### Selecting from crystals with the spinel structure that contain selenium by bulk modulus

The aim is to find which of 8 crystals with the spinel structure that contain selenium has a bulk modulus of 57 GPa, to within 1 GPa. The bulk modulus is calculated for one candidate at a time with PET-OMAD-S in UPET 0.3.1. Each candidate's mean nearest-neighbour distance is already known from earlier work and is given in the table below.

<table>
<tr><th>candidate</th><th>mean nearest-neighbour distance (Å)</th></tr>
<tr><td>Al2CdSe4</td><td>2.57</td></tr>
<tr><td>Zr2CuSe4</td><td>2.44</td></tr>
<tr><td>Y2ZnSe4</td><td>2.58</td></tr>
<tr><td>HgAl2Se4</td><td>2.57</td></tr>
<tr><td>ZnAl2Se4</td><td>2.47</td></tr>
<tr><td>CaCo2Se4</td><td>2.45</td></tr>
<tr><td>CaY2Se4</td><td>2.80</td></tr>
<tr><td>Y2MgSe4</td><td>2.66</td></tr>
</table>

Earlier results for crystals with the spinel structure that contain selenium show that those with a larger mean nearest-neighbour distance mostly have a lower bulk modulus, which guides the choice of candidate.

First, CaY2Se4 is calculated: 49 GPa. The value is below the target. The next candidate has a smaller mean nearest-neighbour distance: Y2MgSe4, at 2.66 Å, which gives 53 GPa. Too low, so Y2ZnSe4 is chosen next for its smaller mean nearest-neighbour distance of 2.58 Å. Its result is 57 GPa. This is the crystal being sought, so the search ends here.